Determination of the pressure that yields a prescribed volume per atom in MoP (WC type)

At which pressure does the volume per atom of MoP (WC type) come to 14.07 Å³, within 0.03 Å³? This is determined below with PET-MAD-S 1.6 in UPET. The settings considered here are restricted to 0, 2.5, 5 and 10 GPa.

An initial run is made at 0 GPa and results in 14.42 Å³. It is known that pressure lowers the volume per atom. With the current value too high, the calculation was therefore repeated at 5 GPa, which yielded 14.07 Å³. This lies within the tolerance, and the search was concluded after two runs.